The aim is to determine the share of In replaced by Sn at which the mean nearest-neighbour distance of Sc3InB (Pm-3m) reaches 2.4991 Å to within 0.0010 Å. The question is addressed through calculations with PBEsol in VASP. Runs were possible at 0, 33.3, 66.7 and 100 % only, and the discussion below is confined to these settings.

As a starting point, the calculation at 0 % gives 2.5107 Å. With the initial run placed at the end of the range and its result lying above the target, every remaining candidate setting lies on a single side. Of these, 66.7 % is taken next, and it gives 2.4963 Å. The target falls between the values obtained at 0 % and at 66.7 %. A run at 33.3 %, lying between them, yields 2.5027 Å. The results for the adjacent settings 33.3 % and 66.7 % bracket the target of 2.4991 Å, and no setting lies between them. Since neither result is within the tolerance, the search concludes without success. The best available setting is 66.7 %, which gives 2.4963 Å, while linear interpolation places the target at about 52 %.

The table that follows records each run in turn, from the first to the last.

| share replaced (%) | mean nearest-neighbour distance (Å) |
|---|---|
| 0 | 2.5107 |
| 66.7 | 2.4963 |
| 33.3 | 2.5027 |